Among 17 crystals of space group I-4, the question is which has a band gap of 4.275 eV, within 0.200 eV. To answer it, candidates are calculated in turn with PBE in VASP. All structures were first relaxed with PBEsol. Only then were the listed properties calculated, with a different method. The following table gives the known mean atomic mass of every candidate.

| candidate | mean atomic mass (u) |
|---|---|
| Cu2ZnSnS4 | 54.9 |
| Al2GaInN4 | 36.8 |
| VAlSe4 | 65.6 |
| Al4As3PO16 | 25.8 |
| ZnSi2GeN4 | 31.3 |
| NaIn2AgS4 | 61.1 |
| SrCaTiPbO6 | 47.9 |
| Cu2GePbSe4 | 90.4 |
| ZrHf2TiSe8 | 94.0 |
| VGaSe4 | 72.8 |
| AlGaCdS4 | 48.2 |
| MgAg2GeTe4 | 102.9 |
| Al4AsP3O16 | 22.2 |
| AlAsO4 | 27.7 |
| Cu2ZnSnSe4 | 78.4 |
| LiIn2CuTe4 | 101.3 |
| Hf5SiN8 | 73.8 |

Within crystals of space group I-4, the band gap has mostly been smaller where the mean atomic mass is higher, according to earlier results. This rule, limited to crystals of space group I-4, steers the choice of candidates. The first candidate is Cu2ZnSnSe4, with a band gap of 0.000 eV. Since the result lies below the target, we turn to a crystal with a lower mean atomic mass. This is Al4AsP3O16, at 22.2 u, and it gives 4.995 eV. A linear estimate from the last two results places the target near a mean atomic mass of 30.3 u. The closest remaining candidate is ZnSi2GeN4, at 31.3 u. It gives 0.000 eV. The last two points, on a straight line, reach the target at a mean atomic mass near 23.5 u. The nearest candidate still untried is Al4As3PO16 (25.8 u), which gives 4.463 eV. That is within the tolerance of the target, and this crystal is the one we wanted.